Goal: find which of 8 crystals of space group R-3 has a formation energy of -2.06 eV/atom, within 0.07 eV/atom. The formation energy is calculated for one candidate at a time with PBE+U in VASP 6.6.1.

For guidance, the known mean atomic mass of all candidates:

```
candidate   mean atomic mass (u)
CoNiCu2F6                   35.9
NdEu2Pd2                   132.2
V3FeO7                      29.2
Sm7Gd2Co6                  114.7
NaVAsO4                     30.4
LiNiF3                      24.5
BaCr4O8                     36.4
Cs2MnI6O18                  50.7
```

Earlier results for crystals of space group R-3 show that those with a higher mean atomic mass mostly have a higher formation energy. This guides the choice.

The search begins with Cs2MnI6O18, whose formation energy is -1.14 eV/atom. That is too high, so the next candidate should have a lower mean atomic mass: LiNiF3, with 24.5 u, which gives -2.68 eV/atom. A linear estimate from the last two results points to a mean atomic mass near 35.0 u. The closest remaining candidate is CoNiCu2F6, at 35.9 u, which gives -1.81 eV/atom. A straight line through the last two results puts the target at a mean atomic mass of about 32.6 u. Of those left, NaVAsO4 comes nearest (30.4 u) and gives -2.03 eV/atom. This is the crystal sought, and the search ends.